### Finding the pressure at which CaSnB2O6 (R-3) reaches a set mean nearest-neighbour distance

At which pressure does the mean nearest-neighbour distance of CaSnB2O6 (R-3) reach 1.5327 Å, within 0.0020 Å? PET-OMAD-S calculations in UPET 0.3.1 answer this. Calculations are available only at 0, 4, 8, 12 and 16 GPa.

The first run, at 0 GPa, gives 1.5472 Å. The current value is too high, and pressure usually brings the atoms closer together. This points to 8 GPa as the next setting. It gives 1.5299 Å.

Since the target falls between the values at 0 GPa and 8 GPa, the run at 4 GPa, between them, comes next and gives 1.5379 Å. No available setting reaches 1.5327 Å within tolerance. The target lies between the results for 4 GPa and 8 GPa, and 8 GPa is the closer, at 1.5299 Å. A linear estimate places the target at about 6.6 GPa.